For Sb2Se3 (single layer), the share of Se replaced by Te that gives an electron affinity of 3.967 eV, within 0.040 eV, is sought with HSE06@PBE calculations in GPAW 26.7.0. All crystal structures had first been relaxed with PBEsol. Available settings for runs: 0, 33.3, 66.7 and 100 %, and none in between.

The first run, at 100 %, gives 3.851 eV. The first run sat at the edge of the settings and fell short. Only one side is left to try. 66.7 % comes next and yields 3.861 eV.

Not far enough yet. Continuing to 33.3 % gives 4.071 eV. Neither 33.3 % nor 66.7 % gives a result within tolerance of the target, 3.967 eV, although the target lies between their results. The nearer one is 33.3 % (4.071 eV). By a straight line between the two, the target would be reached at about 50 %.